**Selection of a crystal with a prescribed shear modulus from crystals that contain arsenic**

This record addresses the following question: which of 10 crystals that contain arsenic has a shear modulus of 34.80 GPa, within 0.60 GPa? The shear modulus is calculated for one candidate at a time with SevenNet-l3i5+D3(BJ) in SevenNet. The formation energy of each candidate is known from earlier calculations and is listed below.

| candidate | formation energy (eV/atom) |
|---|---|
| AlIn4As4P (Cm) | -0.236 |
| GaAlAs2 (P3m1) | -0.369 |
| Ga3In2As4N (R3m) | -0.153 |
| GaIn5SbAs5 (Cm) | -0.163 |
| AlGa10InAs2P10 (P1) | -0.230 |
| Ga5SbAs2P2 (Imm2) | -0.282 |
| AlB5As6 (P-6m2) | 0.606 |
| AuAsP2S7 (C2) | -0.169 |
| HgSbAsO6 (P312) | -1.144 |
| Ga2AsP (P-4m2) | -0.362 |

For crystals that contain arsenic, earlier results indicate that formation energy and shear modulus mostly move in opposite directions. Candidates with a higher formation energy are therefore expected to have a lower shear modulus.

The first candidate is Ga3In2As4N, with a shear modulus of 22.22 GPa. Too low, so the search moves to a lower formation energy. HgSbAsO6, with -1.144 eV/atom, gives 36.06 GPa. The value is above the target. Next comes a crystal with a higher formation energy: Ga2AsP, at -0.362 eV/atom. Its result is 34.54 GPa. This crystal is the one that was sought, and the search ends here.